Among 13 crystals that contain zinc, we search for one with a minimum direct gap of 1.8 eV, within 0.1 eV. Candidates are calculated one at a time with PBEsol in the unnamed plane-wave code.

The formation energy of each candidate is known from earlier calculations:

```
candidate                  formation energy (eV/atom)
ZnS (P3m1)                                    -0.8296
MgZn4S5 (Imm2)                                -0.9411
Ba2ZnWO6 (Fm-3m)                              -2.5442
SrZnO2 (Cmcm)                                 -2.1527
CdZnS2 (P-4m2)                                -0.7212
Zn3Te2Se (I-4m2)                              -0.4715
HfZnCu2Se4 (I-42m)                            -0.5703
MgZnCd2O4 (P3m1)                              -1.5006
RbZnF3 (cubic perovskite)                     -2.5426
MgZnSe2 (R-3m)                                -0.8131
Zn4Te3Se (P-4m2)                              -0.4524
MgZnSe2 (Pmc2_1)                              -0.9282
Zn5CdTe6 (P31m)                               -0.3895
```

For crystals that contain zinc, earlier results show that a higher formation energy mostly goes with a smaller minimum direct gap, and the choice of candidates follows this.

We start with MgZn4S5, which gives 2.3 eV.

Too high, so we move to a higher formation energy: HfZnCu2Se4, with -0.5703 eV/atom, gives 0.9 eV.

The last two results, joined by a straight line, point to a formation energy of about -0.8087 eV/atom. The nearest candidate left is MgZnSe2 (R-3m) (-0.8131 eV/atom), which gives 0.6 eV.

The result for MgZnSe2 (R-3m) moved away from the target, against the rule of thumb, so the formation energy does not decide alone. The search continues. Since the value falls short of the target, MgZnSe2 (Pmc2_1) follows, with a lower formation energy (-0.9282 eV/atom) and a result of 1.8 eV.

This lies within tolerance, so this crystal is the one sought.